Calculations with PBEsol in VASP 6.6.1 determine at which biaxial strain in the (0001) plane the density of InAgO2 (R-3m) reaches 7.216 g/cm³, to within 0.010 g/cm³. Calculations are available only at -1, -0.5, 0, +0.5 and +1 %.

The search starts at +0.5 %, which gives 7.162 g/cm³. The current value is too low, and stretching a crystal usually lowers its density. This points to 0 % as the next setting. It gives 7.213 g/cm³. This is within the tolerance, so the search ends.